### Crystals of the NiAs type: looking for a given Debye temperature

The task is to find which of 9 crystals of the NiAs type has a Debye temperature of 438.47 K, within 10.00 K. We calculate the Debye temperature for one candidate at a time with SevenNet-0 in SevenNet. Earlier calculations give the volume per atom for each of the candidates, as listed below.

```
candidate	volume per atom (Å³)
RhTe	20.51
NiTe	18.48
CoCu	11.43
WN	10.31
FePd	13.98
ScTe	25.60
NbN	10.95
PdTe	22.24
GaAs	19.79
```

The choice is guided by what earlier results show for crystals of the NiAs type: where the volume per atom is larger, the Debye temperature is mostly lower.

The first candidate is PdTe, and its Debye temperature comes out as 104.54 K.

Since the result is too low, the next candidate should have a smaller volume per atom. We take CoCu (11.43 Å³) and get 354.17 K.

To bring the result up, we choose WN, whose volume per atom of 10.31 Å³ is smaller. Its result is 442.38 K.

This is the crystal we were looking for, so the search stops here.